# Exercise: screening crystals of three elements by Fermi velocity

The task is to find, among 14 crystals of three elements, one whose Fermi velocity is 1.783 ×10⁵ m/s to within 0.300 ×10⁵ m/s. Each candidate is calculated in turn with PBEsol in GPAW.

The table below lists the mean nearest-neighbour distance for each candidate, taken from earlier calculations.

```json
[
  {"candidate": "Si2SnC", "structure": "Pmm2", "mean nearest-neighbour distance (Å)": 2.0975},
  {"candidate": "ZrHfN2", "structure": "P-3m1", "mean nearest-neighbour distance (Å)": 2.2804},
  {"candidate": "TiWC", "structure": "P3m1", "mean nearest-neighbour distance (Å)": 2.1050},
  {"candidate": "B2SbN", "structure": "P3m1", "mean nearest-neighbour distance (Å)": 1.7771},
  {"candidate": "InCu2Sb", "structure": "P4/mmm", "mean nearest-neighbour distance (Å)": 2.8772},
  {"candidate": "ZnGeTe2", "structure": "R-3m", "mean nearest-neighbour distance (Å)": 2.8601},
  {"candidate": "InCuSn2", "structure": "P-3m1", "mean nearest-neighbour distance (Å)": 2.7369},
  {"candidate": "Cu2PdSn", "structure": "F-43m", "mean nearest-neighbour distance (Å)": 2.6665},
  {"candidate": "AlCuO2", "structure": "P4mm", "mean nearest-neighbour distance (Å)": 1.9350},
  {"candidate": "AlInSi", "structure": "half-Heusler", "mean nearest-neighbour distance (Å)": 2.7569},
  {"candidate": "AgAu2Sn", "structure": "F-43m", "mean nearest-neighbour distance (Å)": 2.8934},
  {"candidate": "Al2PtMo", "structure": "P4/mmm", "mean nearest-neighbour distance (Å)": 2.6686},
  {"candidate": "Co2NiCu", "structure": "I4/mmm", "mean nearest-neighbour distance (Å)": 2.4336},
  {"candidate": "CrAlCo2", "structure": "Heusler", "mean nearest-neighbour distance (Å)": 2.4464}
]
```

Earlier calculations on crystals of three elements show that the Fermi velocity mostly increases with the mean nearest-neighbour distance. This rule, which we apply only to crystals of three elements, guides the choice.

A calculation for AlInSi comes first and yields 9.710 ×10⁵ m/s. Too high. We therefore choose AlCuO2, whose mean nearest-neighbour distance is smaller (1.9350 Å), and find 1.779 ×10⁵ m/s. AlCuO2 meets the target with 1.779 ×10⁵ m/s, after two runs.